The task is to pick, from 9 crystals of space group Pm, a crystal whose volume per atom is 20.0 Å³, give or take 0.4 Å³. Each candidate is calculated in turn with LDA, using VASP.

The table below lists the mean atomic mass of each candidate, which is already known:

| candidate | mean atomic mass (u) |
|---|---|
| YAlGa2N4 | 38.9 |
| Zn2InAgSe4 | 83.7 |
| CdCoSb2S2 | 79.8 |
| Zr4Sb5P3 | 88.9 |
| Ta2VPO10 | 43.1 |
| Pt4Si3Ge | 117.2 |
| Pd3PtGe4 | 100.6 |
| Mg2Sc2AlGaO8 | 25.9 |
| FeCo2NiB4 | 34.5 |

Earlier calculations on crystals of space group Pm show a trend that guides our choice: crystals of this kind with a higher mean atomic mass mostly have a larger volume per atom.

The first candidate is YAlGa2N4. Its volume per atom comes out as 12.3 Å³.

Since the value is too low, a crystal with a higher mean atomic mass is chosen next. This is Zn2InAgSe4, with 83.7 u, and it gives 24.0 Å³.

The result is above the target. Moving to a lower mean atomic mass leads to Ta2VPO10, whose mean atomic mass is 43.1 u. The calculation gives 10.6 Å³.

Joining the last two results with a straight line points to a mean atomic mass near 71.6 u. We choose CdCoSb2S2, whose mean atomic mass of 79.8 u is closest, and get 19.8 Å³.

Because this result is within the tolerance, this crystal is the one we were looking for.